## Si3N4 (P6_3/m): the strain along [0001] under uniaxial stress required for a specified band gap

To locate the strain along [0001] under uniaxial stress giving a band gap of 4.26 eV (within 0.02 eV) for Si3N4 (P6_3/m), a series of PBEsol calculations was run in GPAW. The grid of settings comprised -0.5, 0, +0.5 and +1 % only.

Starting at 0 %, we obtained 4.14 eV. The result fell short of the target. With only one point available, the direction of change was unknown, and a further run at +1 % gave 3.92 eV. From the last two points, a linear estimate put the target at roughly -0.55 %. The closest setting, -0.5 %, was used next and gave 4.25 eV. This was within the tolerance, and the search ended.

For reference, the runs were collected in the table below, arranged in the sequence in which they were made.

```
strain (%)  band gap (eV)
0                    4.14
1                    3.92
-0.5                 4.25
```